# Search over biaxial strain in the (0001) plane for a prescribed mean nearest-neighbour distance of Nb3Al2Mo3 (R32)

This section describes a search for the biaxial strain in the (0001) plane that brings the mean nearest-neighbour distance of Nb3Al2Mo3 (R32) to 2.5921 Å, within 0.0010 Å. All runs use PBEsol in Quantum ESPRESSO. The set of admissible settings is restricted to -2, -1, 0, +1 and +2 %.

An initial calculation at 0 % yields 2.5824 Å. With the value too low, the relation that stretching a crystal usually moves its atoms apart determines the side on which to continue. The run at +1 % returns 2.5890 Å.

Since the previous step moved toward the target without reaching it, the setting is advanced to +2 %, where the result is 2.5962 Å. The target of 2.5921 Å lies between the results for +1 % and +2 %, which are neighbouring settings, but neither result is within the tolerance. The closer of the two is +1 %, with 2.5890 Å. Linear interpolation between the two results places the target at about +1.4 %.